**A crystal with the target band gap among crystals that contain scandium**

Among 9 crystals that contain scandium, I searched for one whose band gap equals 0.48 eV to within 0.09 eV, using vdW-DF-C09 calculations in SIESTA 5.4.2, one candidate at a time. Before these calculations, I relaxed all structures with PBE. Each candidate's mean atomic mass is known in advance, as shown in the table below.

| candidate | structure | mean atomic mass (u) |
|---|---|---|
| BaSc2TiO6 | R32 | 37.1 |
| Y3Sc4InN8 | Pm | 42.1 |
| NaSc3HgSbAs3 | R3m | 78.3 |
| Sc2O3 | R-3c | 27.6 |
| ScVSi4 | F222 | 34.7 |
| ScGaN2 | P3m1 | 35.7 |
| NaSc3HgSb2As2 | Cmm2 | 83.5 |
| ScAlBN3 | P3m1 | 20.8 |
| ScInO3 | R3m | 41.6 |

I picked the next candidate using a trend seen in earlier results for crystals that contain scandium, where those with a higher mean atomic mass mostly have a smaller band gap.

1. Starting with BaSc2TiO6, I obtain 2.07 eV.
2. The value is above the target. Moving to a higher mean atomic mass, I calculated NaSc3HgSbAs3, whose mean atomic mass is 78.3 u, and found 0.33 eV.
3. Because this is too low, I picked Y3Sc4InN8 next, with a lower mean atomic mass (42.1 u). The calculation yields 0.43 eV.

With this result, the crystal meets the target value 0.48 eV, and no further candidates were needed.